Screening crystals of space group R3m by band gap

This part of the data set looks for a crystal among 10 crystals of space group R3m whose band gap is 1.6 eV, to within 0.1 eV. Candidates are calculated one after the other with rSCAN in GPAW. The geometries come from an earlier relaxation with PBEsol and were kept as they were for the present calculations.

The following table lists the candidates together with their mean atomic masses, which were available beforehand.

```json
[
  {"candidate": "AlBSbAs", "mean atomic mass (u)": 58.6},
  {"candidate": "In2AsP", "mean atomic mass (u)": 83.9},
  {"candidate": "ScGaN2", "mean atomic mass (u)": 35.7},
  {"candidate": "KS3Cl", "mean atomic mass (u)": 34.1},
  {"candidate": "GaInAsN", "mean atomic mass (u)": 68.4},
  {"candidate": "CsGeBr3", "mean atomic mass (u)": 89.1},
  {"candidate": "VInC2", "mean atomic mass (u)": 47.4},
  {"candidate": "Cd2AsCl", "mean atomic mass (u)": 83.8},
  {"candidate": "CsGeI3", "mean atomic mass (u)": 117.2},
  {"candidate": "CsGeCl3", "mean atomic mass (u)": 62.4}
]
```

Among crystals of space group R3m, earlier results indicate that a higher mean atomic mass mostly goes with a smaller band gap, so the search was steered by the mean atomic mass of each candidate. The first candidate is VInC2, which gives 0.7 eV. Being below the target, this calls for a lower mean atomic mass. The next candidate is therefore KS3Cl, whose mean atomic mass of 34.1 u leads to 1.6 eV. This crystal is therefore the one the search was looking for, found after two runs.